# The maximum zone-centre phonon frequency without LO shift across crystals that contain germanium and how to locate a target value

The task is to find, among 10 crystals that contain germanium, one whose maximum zone-centre phonon frequency without LO shift is 732 cm⁻¹ to within 20 cm⁻¹. Each candidate is calculated in turn with PET-OMAD-S in UPET 0.3.1.

Here are the candidates together with their known mean atomic mass.

| candidate | structure | mean atomic mass (u) |
|---|---|---|
| Si2Ge3Sn3 | P3m1 | 79 |
| Ge4SnTe2S3 | R3m | 76 |
| Mg2ZnGeS4 | P4mm | 39 |
| GeSn4C3 | P-4m2 | 73 |
| LiBe2Ge2 | P4/nmm | 34 |
| TiPd2PtGe2 | P2/m | 100 |
| HfGe5N8 | Pm | 47 |
| Ta2NbGe6 | C222 | 99 |
| WMoSi2Ge2 | P4mm | 80 |
| Sr10Si3Ge3 | F222 | 74 |

Among crystals that contain germanium, a higher mean atomic mass has mostly gone with a lower maximum zone-centre phonon frequency without LO shift in earlier results. This tells us where to look first.

Our first calculation is for WMoSi2Ge2, with a result of 367 cm⁻¹. Since we are below the target, we move to a lower mean atomic mass. The candidate is HfGe5N8 (47 u), and it gives 940 cm⁻¹. The result is above the target, so the next candidate should have a higher mean atomic mass. We take GeSn4C3, whose mean atomic mass is 73 u, and get 573 cm⁻¹. After three runs, the search ends without a match. The results so far, together with the rule that guided the search, place the wanted crystal at a mean atomic mass between 47 u and 73 u, but none of the untried candidates falls in that range. The closest result was that of GeSn4C3, at 573 cm⁻¹.